**Which of the crystals with the rutile structure has the wanted band gap**

Task: among 10 crystals with the rutile structure, find one with a band gap of 5.9 eV, within 0.3 eV. The band gap is calculated one candidate at a time with r2SCAN in the unnamed plane-wave code.

The mean atomic mass is already known for every candidate:

| candidate | mean atomic mass (u) |
|---|---|
| InSb2 | 119 |
| SiO2 | 20 |
| Ta2N | 125 |
| MgF2 | 21 |
| MnO2 | 29 |
| BiSe2 | 122 |
| CaCl2 | 37 |
| HfO2 | 70 |
| Sn2P | 89 |
| SnP2 | 60 |

In earlier results on crystals with the rutile structure, mean atomic masses and band gaps mostly move in opposite directions: a higher mean atomic mass, a smaller band gap. That guides the choice.

SnP2 comes first, with a band gap of 0.0 eV. Too low. A crystal with a lower mean atomic mass comes next: SiO2, at 20 u. It gives 6.5 eV. Linear estimate from the last two results: a mean atomic mass near 24 u. Of the remaining candidates, MgF2, at 21 u, comes nearest. Result: 8.1 eV. The rule of thumb fails for MgF2, whose result drifted from the target. More than mean atomic mass is at work. To bring the value down, the next candidate has a higher mean atomic mass: CaCl2 (37 u). It returns 5.9 eV. With this result, the crystal sought is identified.